Tuning the volume per atom of TiN (rock salt) by isotropic strain

The aim is to find the isotropic strain at which the volume per atom of TiN (rock salt) reaches 9.42 Å³, within 0.10 Å³. This is determined from r2SCAN calculations in the unnamed plane-wave code. Only the following settings can be computed: -5.73, -3.83, -1.33, 0 and +1.28 %.

At -5.73 %, the first calculation gives 7.94 Å³.

The last result is too low. Given that a stretched lattice has more volume per atom, the search moves to -1.33 %. This setting yields 9.11 Å³.

The last two runs define a straight line that meets the target at about -0.2 %. Running at the nearest available setting, 0 %, gives 9.48 Å³.

The result lies close enough to the target of 9.42 Å³, so no further run is needed.